To find the biaxial strain in the (0001) plane at which Zn8SeS7 (P3m1) has an in-plane stress of -0.8 GPa (within 0.2 GPa), I ran a series of Stillinger-Weber calculations with LAMMPS 22 Jul 2025. The calculations can only be done at -1.5, -0.75, +0.75 and +1.5 %, not at values in between.

A first calculation at +1.5 % comes out at 1.7 GPa.

The value so far is too high, and since more stretching needs more tensile stress, the next setting to try is -0.75 %, which gives -0.9 GPa.

This is close enough to the target of -0.8 GPa, and the search ends after two runs.